### Search over the pressure for a target mean nearest-neighbour distance in Ba2ZrTiO6 (Fm-3m)

Objective: the pressure at which Ba2ZrTiO6 (Fm-3m) has a mean nearest-neighbour distance of 2.164 Å, to within 0.002 Å. Method: PBE as implemented in VASP. Calculations are available only at the following settings: 0, 2.5, 5, 7.5 and 10 GPa.

The search starts at 10 GPa, giving 2.155 Å. The current value is too low. Since pressure usually brings the atoms closer together, the next run uses 5 GPa and gives 2.174 Å. From a straight line through the last two runs, the target lies at about 7.6 GPa. The run at 7.5 GPa, the closest available setting, gives 2.164 Å. This meets the target of 2.164 Å within tolerance, and the search stops.